# Screening of crystals of space group P-3m1 for mean nearest-neighbour distance

The aim is to find, among 17 crystals of space group P-3m1, one with a mean nearest-neighbour distance of 1.9349 Å to within 0.0300 Å. Candidates are calculated one after another using SevenNet-l3i5 in SevenNet.

For all candidates, the mean atomic mass is known already, as listed here.

```
candidate   mean atomic mass (u)
CoNiAs2                       67
ScTaInC                       88
HfCu2P2                       74
Hf2TiN3                       74
AlIn2Cu3O6                    45
TiNb2N3                       46
Zr5TiN6                       49
Ce2SO2                        69
GeSn2S3                       68
TiMoN2                        43
Sr3ZrSn2O9                    49
Hf2TiO6                       56
Ta2Nb4C3                      86
Rb2ZnNiCl6                    51
TiWCN                         64
Sr3ZrNb2O9                    46
ScAl2InO6                     31
```

Guided by earlier results for crystals of space group P-3m1, in which a higher mean atomic mass mostly came with a larger mean nearest-neighbour distance, the search picks its candidates accordingly.

As a starting point, Ta2Nb4C3 is calculated, giving a mean nearest-neighbour distance of 2.2031 Å.

Since the result exceeds the target, the next candidate is CoNiAs2, with a lower mean atomic mass of 67 u. Its result is 2.4175 Å.

With CoNiAs2, the value moves away from the target despite the rule of thumb, so the mean atomic mass cannot be all that counts. The search proceeds. A lower mean atomic mass is needed after this high result, and ScAl2InO6, at 31 u, is calculated next, giving 1.9411 Å.

This crystal is therefore the one sought, and the search ends.